This search went through 9 crystals that contain vanadium to find one with a transverse speed of sound of 4.11 km/s, within 0.04 km/s, with the transverse speed of sound obtained for each candidate in turn from PET-OMat-S calculations in UPET 0.3.1. We started from the volume per atom of the candidates, which earlier calculations had already provided, as given below.

| candidate | structure | volume per atom (Å³) |
|---|---|---|
| V2Mn2O7 | C2/m | 13.33 |
| VMoAs2 | P3m1 | 15.82 |
| ZrHf2VN4 | Cmmm | 11.17 |
| VCu3 | P4/mmm | 12.20 |
| VIr3O8 | Cmmm | 10.85 |
| TaV2C3 | P-62c | 10.05 |
| TiVO4 | Pmc2_1 | 16.80 |
| Ti2TaVSi4 | Pmm2 | 14.76 |
| V7Fe6 | R-3m | 12.16 |

For crystals that contain vanadium, earlier results had shown that the volume per atom and the transverse speed of sound mostly moved in opposite directions, with a larger volume per atom giving a lower transverse speed of sound. We relied on this when choosing. First, V2Mn2O7 was calculated, giving a transverse speed of sound of 2.83 km/s. The result was below the target, and we moved to a smaller volume per atom with TaV2C3 (10.05 Å³), which gave 4.12 km/s. With this result close enough to 4.11 km/s, the search among the crystals was complete.